Selection from crystals that contain nitrogen by minimum direct gap

Here the question is which of 12 crystals that contain nitrogen reaches a minimum direct gap of 3.23 eV within 0.07 eV, answered by calculating one candidate at a time with HSE06 in VASP 6.6.1. For every crystal, the structure entering these calculations had first been relaxed with LDA. Already available for all candidates is the mean atomic mass, as listed here.

```
candidate    structure  mean atomic mass (u)
GaN        zinc blende                  41.9
GeSn5N8             Pm                  55.6
GaN           wurtzite                  41.9
Ga5InN6           P3m1                  45.6
GaInN2           P-4m2                  53.1
ScAlN2           P-6m2                  25.0
ScGa5N6           P3m1                  39.8
ScIn3N4             Cm                  55.7
YGaN2             P3m1                  46.7
YScAlN3           P3m1                  33.8
Sc2AlN3           Cmcm                  26.5
GaInN2            P3m1                  53.1
```

In earlier results for crystals that contain nitrogen, a higher mean atomic mass usually came with a smaller minimum direct gap. Candidates were selected with this in mind. Calculation starts with ScGa5N6, which gives 3.53 eV. The value lies above the target. The search therefore moves to Ga5InN6, whose mean atomic mass of 45.6 u is higher, and obtains 2.14 eV. Since the value falls short, a candidate with a lower mean atomic mass comes next. That is GaN (zinc blende) (41.9 u), which gives 3.23 eV. Hence this crystal is the one being looked for, and no further candidates need to be examined.